# Finding the strain along [0001] under uniaxial stress that gives Mg2TiGeO6 (R3) a set uniaxial stress

The strain along [0001] under uniaxial stress is sought at which the uniaxial stress of Mg2TiGeO6 (R3) comes to −3.0 GPa (tolerance 0.4 GPa). Method: rigid-ion Morse in LAMMPS. Only the settings -1.6, -0.8, +0.8 and +1.6 % are available for runs.

A first run at −0.8 % yields −2.1 GPa. More stretching needs more tensile stress. With the value too high, the search moves to −1.6 %, which gives −4.1 GPa. Neither −1.6 % nor −0.8 %, adjacent settings whose results straddle −3.0 GPa, is within the tolerance. The nearer result is that of −0.8 %, −2.1 GPa, and interpolating between the two gives roughly −1.16 %.